### Selecting from crystals of space group Cmmm by volume per atom

We calculate the volume per atom of 8 crystals of space group Cmmm one after another, with SevenNet-0 in SevenNet, until one lands within 0.10 Å³ of 20.48 Å³. The mean atomic mass of each candidate, known beforehand, appears below.

```
candidate   mean atomic mass (u)
ScNbO4                     33.64
Nb4CN3                     53.21
TiV3O8                     27.39
La2Al3BiO9                 47.45
Zr3HfS8                    59.05
Mo5B6                      49.51
Zn2PbO4                    57.42
NbRuO4                     43.00
```

Earlier results for crystals of space group Cmmm show a trend: the mean atomic masses and volumes per atom mostly rise together. This trend steers the choice of the next candidate.

For TiV3O8, the first candidate, the calculation gives 10.47 Å³. Since the value is too low, we choose Zr3HfS8, whose mean atomic mass is higher at 59.05 u. Its result is 20.43 Å³. This is the crystal sought. The search takes two runs in all.